### Screening crystals of three elements by Young's modulus

We search 12 crystals of three elements for one with a Young's modulus of 363.8 GPa, within 10.0 GPa. Each candidate is calculated in turn with PET-OMAD-S in UPET. The table below lists the formation energy of each candidate, taken from earlier calculations.

```
candidate  structure  formation energy (eV/atom)
GaInS3      P6_3/mmc                     −0.5180
TiMoC2        P4/mmm                     −0.4908
LiMgSn      P6_3/mmc                     −0.2854
ZrTaN2          Pmma                     −1.5989
ZrTiSi          Cmcm                     −0.7495
TaRuN         P4/nmm                     −0.7317
MgZnCu6       P4/mmm                     −0.0564
ZrTi2C3         Immm                     −0.8648
B6Sb5As           Cm                      0.3161
CaLiY6         P-6m2                      0.1461
Sc2ZrB6         R-3m                     −0.9723
Al4Sb3As        Amm2                     −0.1741
```

Earlier results for crystals of three elements show that those with a higher formation energy mostly have a lower Young's modulus. This guides the choice of candidates. First we calculate B6Sb5As and obtain 174.8 GPa. Too low, so we pick a lower formation energy. For LiMgSn, with −0.2854 eV/atom, we get 42.7 GPa. This goes against the rule of thumb, since LiMgSn moved away from the target. The formation energy is clearly not the only factor, and the search goes on. We need a higher value, so we choose ZrTaN2 with its lower formation energy of −1.5989 eV/atom. It gives 394.6 GPa. The result is above the target. Next is Sc2ZrB6, with a higher formation energy of −0.9723 eV/atom, which gives 431.8 GPa. With Sc2ZrB6, we moved away from the target, which the rule of thumb did not predict. The formation energy alone does not decide the outcome. The search continues. Since the value is too high, we move to ZrTiSi, which has a higher formation energy (−0.7495 eV/atom). The result is 171.1 GPa. A straight line through the last two results puts the target at a formation energy of about −0.9142 eV/atom. Of the crystals left, ZrTi2C3 comes nearest, at −0.8648 eV/atom, and gives 370.1 GPa. The search ends here, since this crystal is the one sought.